The question was at which biaxial strain in the (001) plane the maximum zone-centre phonon frequency without LO shift of AlPS4 (I222) would reach 600 cm⁻¹, within 1 cm⁻¹. Calculations with r2SCAN+D3(BJ) in GPAW 26.7.0 were used to answer it. Calculations could be performed at 0, +0.8, +1.6 and +2.4 %, and at these settings alone.

A first run was made at 0 %. It gave 604 cm⁻¹. The first run used the extreme setting at one end of the available range, and its value was already too high. Only settings on one side of it could therefore bring the value down, and the next run used +0.8 %, which gave 600 cm⁻¹. This result met the target of 600 cm⁻¹ within the tolerance, which ended the search after two runs.